Among 12 films that contain phosphorus, the one with an ionisation energy of 5.052 eV, within 0.060 eV, was sought by calculating one candidate after another with r2SCAN in VASP.

The table below lists the band gap of each candidate, as known from earlier calculations.

| candidate | crystal structure | film | band gap (eV) |
|---|---|---|---|
| AlGaIn2P4(010) | Cm | 4.0 Å | 2.25 |
| GaIn2P3(010) | Imm2 | 6.1 Å | 0.91 |
| BP(10-10) | wurtzite | 13.8 Å | 0.67 |
| Ga2In3As3P2(11-20) | R3m | 8.3 Å | 1.50 |
| ZnSiAsP(010) | Cc | 11.6 Å | 1.01 |
| AlP(110) | zinc blende | 7.7 Å | 1.81 |
| BiPO4(100) | Cmcm | 10.5 Å | 3.69 |
| CdP2(010) | Pna2_1 | 5.5 Å | 1.11 |
| CsCd4P3(11-20) | R-3m | 6.5 Å | 0.53 |
| CaCd2P2(11-20) | P-3m1 | 8.5 Å | 1.09 |
| AlGaAsP(11-20) | P3m1 | 9.8 Å | 1.72 |
| Al3GaIn2As3P3(010) | Cm | 18.2 Å | 1.45 |

Earlier results for films that contain phosphorus show that those with a larger band gap mostly have a higher ionisation energy, and this guided the choice of candidates. For AlP(110), the first candidate, the calculated ionisation energy is 6.030 eV. Being too high, the result leads to ZnSiAsP(010), a candidate with a smaller band gap of 1.01 eV. Its calculation gives 5.601 eV. To bring the value down, the search moves to a smaller band gap and takes CsCd4P3(11-20) (0.53 eV), which gives 4.206 eV. A linear estimate from the two latest results places the target near a band gap of 0.82 eV, so GaIn2P3(010), whose band gap of 0.91 eV is the closest among those remaining, is next. It gives 5.228 eV. The two most recent results, joined by a straight line, point to a band gap near 0.84 eV, and BP(10-10), with 0.67 eV the closest of those left, gives 5.093 eV. The value is close enough to 5.052 eV to identify this crystal as the one sought, after five runs.